For ZnO (zinc blende), the biaxial strain in the (111) plane is to be found at which the mean nearest-neighbour distance equals 2.011 Å within 0.001 Å. To this end, a series of calculations is performed in UPET with PET-OMat-S. Runs were possible at -1.5, 0, +1.5 and +3 % only, and the discussion below is confined to these settings.

At 0 %, the initial calculation yields a value of 2.004 Å.

At +1.5 %, the calculation gives 2.011 Å. This setting was selected because the preceding value was too low and because stretching a crystal usually moves its atoms apart.

As this value is within the tolerance of the target, the search is concluded, having required two runs in total.